# Locating a required ionisation energy among films with (11-20) faces

Aim: to find which of 13 films with (11-20) faces has an ionisation energy of 5.639 eV, within 0.100 eV. The ionisation energy is calculated with LDA in CP2K 2026.2, one candidate at a time. No relaxation was performed at this stage. The structures had already been relaxed with PBE. The table below lists the band gap of each candidate, taken from earlier calculations.

| candidate | crystal structure | film | band gap (eV) |
|---|---|---|---|
| GaAlP2(11-20) | P3m1 | 7.8 Å | 1.696 |
| ZnCdHgS3(11-20) | P3m1 | 8.2 Å | 1.312 |
| Tl3ICl2(11-20) | P-6m2 | 9.2 Å | 2.416 |
| Al3InP4(11-20) | P3m1 | 9.9 Å | 1.561 |
| CaAl2Si2(11-20) | P-3m1 | 8.3 Å | 0.402 |
| InAgS2(11-20) | R-3m | 7.6 Å | 2.417 |
| YAlO3(11-20) | R-3c | 5.3 Å | 3.823 |
| Y2O3(11-20) | P-3m1 | 5.5 Å | 2.157 |
| CaAl2SiPb(11-20) | P3m1 | 8.7 Å | 0.235 |
| Zn5Te2Se2S(11-20) | R3m | 4.1 Å | 2.477 |
| In5As4N(11-20) | R3m | 8.5 Å | 0.559 |
| ScAlO3(11-20) | R3c | 5.1 Å | 3.731 |
| In5Sb2As2P(11-20) | R3m | 8.9 Å | 0.714 |

For films with (11-20) faces, previous results show that the ionisation energy is mostly higher where the band gap is larger. The next candidate is chosen with this in mind.

The first candidate is CaAl2Si2(11-20), and its ionisation energy comes out at 4.041 eV.

This is too low, so a crystal with a larger band gap is taken next: Tl3ICl2(11-20), with 2.416 eV. It gives 5.576 eV.

This is the crystal that was sought, and the search ends.